# Screening crystals that contain manganese by net spin moment per atom

Among 13 crystals that contain manganese, the aim was a net spin moment per atom of 0.50 μB to within 0.03 μB. Each candidate was calculated in turn with PBE in FLEUR MaX-R8.1. The geometries used here came from an earlier relaxation with LDA.

The density of states near the Fermi level of each candidate was known from earlier calculations:

| candidate | structure | DOS within 0.2 eV of the Fermi level (states/eV per atom) |
|---|---|---|
| Mn3GaN | Pm-3m | 0.619 |
| MnCrGa2 | Heusler | 0.594 |
| MnFeNi6 | P4/mmm | 0.735 |
| MnNiP | P-62m | 0.594 |
| TiMnPb2O6 | P4/mmm | 0.116 |
| LaMn2BiSb | P3m1 | 0.594 |
| MnIr | P4/mmm | 0.921 |
| Mn2Al2GePb | P4mm | 0.598 |
| MnAl | CsCl type | 0.978 |
| Mn6ZnGeC2 | P4/mmm | 0.721 |
| MnCrGe2 | Heusler | 0.558 |
| MnZn3 | Cu3Au type | 0.499 |
| MnFeCo3Ni3 | Pmmm | 1.128 |

In earlier results for crystals that contain manganese, the net spin moment per atom was mostly larger when the density of states near the Fermi level was higher. The candidates were chosen with this in mind.

The first candidate was Mn3GaN, with a net spin moment per atom of 0.55 μB.

The result was above the target, so MnCrGa2 came next, at a lower density of states near the Fermi level of 0.594 states/eV per atom. It gave 1.04 μB.

The result for MnCrGa2 moved away from the target, against the rule of thumb, so the density of states near the Fermi level was not all that counted. The search went on. To bring the value down, we picked TiMnPb2O6, with a lower density of states near the Fermi level of 0.116 states/eV per atom, and obtained 0.30 μB.

Since the result was too low, we chose MnZn3, with a higher density of states near the Fermi level of 0.499 states/eV per atom. It gave 0.49 μB.

The target of 0.50 μB was met by MnZn3, which gave 0.49 μB.